I searched for the pressure that gave Sn (I4_1/amd) a shortest interatomic distance of 2.67 Å within 0.02 Å, calculating each setting with PBE in the unnamed plane-wave code. Runs were possible at -2, -1, 0, 4.2, 9, 18, 30, 45 and 60 GPa and at no other settings.

I started at −2 GPa, which gave 3.13 Å. With the result too high, I used the fact that pressure usually brings the atoms closer together to pick the side of the next step. 0 GPa gave 3.08 Å. Drawing a straight line through the last two results put the target at roughly 16.4 GPa, so I ran the closest available setting, 18 GPa. It gave 2.86 Å. From a linear estimate based on the last two runs, the target lay at about 33.5 GPa. I used 30 GPa, the nearest setting available, and got 2.79 Å. The last two runs, joined by a straight line, pointed to about 50.6 GPa. The closest setting I could use was 45 GPa, and it gave 2.72 Å. A straight line through the last two runs reached the target at about 55.7 GPa. The nearest available setting was 60 GPa, which gave 2.67 Å. At 60 GPa the result was 2.67 Å, which met the target of 2.67 Å. That made six runs altogether.